# Finding the pressure that gives Mg4Zn3O7 (R3m) a chosen mean nearest-neighbour distance

At which pressure does the mean nearest-neighbour distance of Mg4Zn3O7 (R3m) reach 2.118 Å, within 0.002 Å? This section answers the question with PBE calculations in VASP. You may choose only among 0, 2, 4 and 8 GPa, since no other settings can be run.

At 8 GPa, the first run gives a value of 2.102 Å. To correct a value that is too low, we use the fact that pressure usually brings the atoms closer together. This leads to 2 GPa, and the run gives 2.125 Å.

If we draw a straight line through the last two results, it meets the target at roughly 3.8 GPa. We use the closest setting, 4 GPa, and obtain 2.117 Å. This is within the tolerance. The search ends at 4 GPa, with a value of 2.117 Å.